The task is to pick, from 8 films with (001) faces, a crystal whose surface energy is 1.79 J/m², give or take 0.10 J/m². Each candidate is calculated in turn with r2SCAN, using VASP 6.6.1.

The table below lists the mean nearest-neighbour distance of each candidate, known from earlier calculations.

| candidate | crystal structure | film | mean nearest-neighbour distance (Å) |
|---|---|---|---|
| CaBi2(001) | Cmcm | 9.1 Å | 3.12 |
| ZrTiSi4(001) | C2/m | 7.2 Å | 2.48 |
| Ta2CoO6(001) | P4_2/mnm | 4.5 Å | 1.87 |
| Zr(001) | fcc | 6.7 Å | 3.09 |
| SiGeO4(001) | P-42_1m | 11.2 Å | 1.79 |
| TiIrSi2(001) | P2_1/m | 6.0 Å | 2.39 |
| TaNiB2(001) | Pnma | 4.1 Å | 1.93 |
| CaCl2(001) | Pnnm | 6.2 Å | 2.64 |

Earlier calculations on films with (001) faces show a trend that guides our choice: crystals of this kind with a larger mean nearest-neighbour distance mostly have a lower surface energy.

We start with Ta2CoO6(001), whose surface energy comes out as 2.95 J/m².

To bring the value down, a crystal with a larger mean nearest-neighbour distance is needed. ZrTiSi4(001), with a mean nearest-neighbour distance of 2.48 Å, gives 1.60 J/m².

From a straight line through the two most recent results, we aim for a mean nearest-neighbour distance of about 2.39 Å. The nearest candidate left is TiIrSi2(001), at 2.39 Å, and the calculation gives 1.97 J/m².

Here the search stops without a result. If we follow the rule that guided it and look at the values gathered so far, the mean nearest-neighbour distance we are after should be between 2.39 Å and 2.48 Å. No untried candidate sits inside those bounds. Of all the crystals we computed in three runs, TiIrSi2(001) came closest, with a value of 1.97 J/m².